# Tuning the electron affinity of MgGeO3 (R-3) by thickness of a film with (0001) faces

To pin down the thickness of a film with (0001) faces at which MgGeO3 (R-3) had an electron affinity of 2.216 eV, within 0.010 eV, a series of PBEsol runs was made in GPAW 26.7.0. The structures used here had first been relaxed with PBE. Only a fixed set of settings was available for the simulations: 4.6, 9.3, 13.9 and 18.6 Å.

The first run, at 9.3 Å, gave 2.187 eV. The first value was too low. Without knowing which way to move, we ran a second calculation at 13.9 Å, which gave 2.215 eV. That settled it. The result lay within the tolerance, and two runs had been enough.